**Picking from crystals that contain titanium the crystal closest to a target elastic constant C44**

Question: which of 8 crystals that contain titanium has an elastic constant C44 of 66 GPa, within 4 GPa? We calculate the elastic constant C44 with PET-OMAD-S in UPET 0.3.1, one candidate at a time.

Earlier calculations give the formation energy for each candidate, as follows.

| candidate | structure | formation energy (eV/atom) |
|---|---|---|
| TiS | WC type | -1.659 |
| TiNbAlC | P-6m2 | -0.689 |
| ZrTi4Nb3N8 | R3m | -1.664 |
| TiTaW2 | P4/mmm | 0.001 |
| TiOs | CsCl type | -0.675 |
| TiVMoC2 | R3m | -0.549 |
| Ti2Ta3Si2C3 | R3m | -0.691 |
| Ti3AlB | Pm-3m | -0.399 |

For crystals that contain titanium, earlier results point one way: a higher formation energy mostly comes with a lower elastic constant C44. The choice of candidate follows this. The first crystal calculated is TiOs. Result: 113 GPa. Too high. So next a crystal with a higher formation energy: TiTaW2, whose formation energy is 0.001 eV/atom. It gives 44 GPa. The last two results, on a straight line, point to a formation energy of about -0.215 eV/atom. Ti3AlB is closest with -0.399 eV/atom and gives 67 GPa. So this is the crystal we were looking for.